Goal: the biaxial strain in the (001) plane that brings the minimum optical phonon frequency of Cs2BrCl (P4/mmm) to 36.84 cm⁻¹, within 0.50 cm⁻¹. Each run is a calculation with PBEsol in Quantum ESPRESSO. The calculations can be set up at -3, -1.5, 0, +1.5 and +3 %, and at no other settings.

The first run, at 0 %, gives 34.57 cm⁻¹.

That is lower than wanted. A second run at +3 %, to find the direction, gives 29.15 cm⁻¹.

The straight line through the two latest points crosses the target at roughly −1.3 %. At −1.5 %, the nearest setting, the value is 36.96 cm⁻¹.

The target of 36.84 cm⁻¹ is now met within the tolerance, so the search ends after three runs.